## Dependence of the bulk modulus of TiN (rock salt) on the share of N replaced by C

Calculations with GFN1-xTB, performed in tblite, are used to find the share of N replaced by C at which TiN (rock salt) has a bulk modulus of 257.8 GPa, allowing a deviation of 2.0 GPa. Calculations are available only at the settings 0, 25, 50, 75 and 100 %.

The first run, at 100 %, gives 272.9 GPa. First run: extreme setting, value too high. Only the settings on one side remain, so 50 % comes next. Result: 257.2 GPa. This is close enough to the target of 257.8 GPa, and the search stops.